# Zn5CdO6 (Cm): setting the formation energy by share of Zn replaced by Mg

For Zn5CdO6 (Cm), runs with r2SCAN in VASP 6.6.1 search for the share of Zn replaced by Mg that brings the formation energy to -2.1956 eV/atom, within 0.0500 eV/atom. At settings other than 0, 20, 60, 80 and 100 %, no runs can be done.

First run: 0 %, giving -1.5601 eV/atom.

With the first run at a limit of the range and its value too high, the remaining choices all lie on one side. The run at 60 % yields -2.1970 eV/atom.

The target of -2.1956 eV/atom is met within the tolerance, and the search is complete after two runs.